There are 11 crystals with the cubic perovskite structure to choose from. We want one with a volume per atom of 42.067 Å³, give or take 1.000 Å³. We calculate one candidate at a time with r2SCAN in VASP. For each candidate, the mean atomic mass is known in advance. The values are listed here.

```
candidate  mean atomic mass (u)
CsSrH3                    44.71
NaHgCl3                   65.99
CsHgCl3                   87.97
CaNiH3                    20.36
CsCaH3                    35.20
TiBiO3                    60.97
CsNbSe3                   92.55
CaTaO3                    53.80
CsBaH3                    54.65
RbPbCl3                   79.80
KCdI3                    106.44
```

Earlier results for crystals with the cubic perovskite structure show a trend. Those with a higher mean atomic mass mostly have a larger volume per atom. I used this to choose the next candidate. Our first candidate is CsNbSe3, with a calculated volume per atom of 27.483 Å³. This is too low. So we pick a crystal with a higher mean atomic mass: KCdI3, with 106.44 u. It gives 41.995 Å³. This result is within the tolerance, so the search is over. This is the crystal we wanted.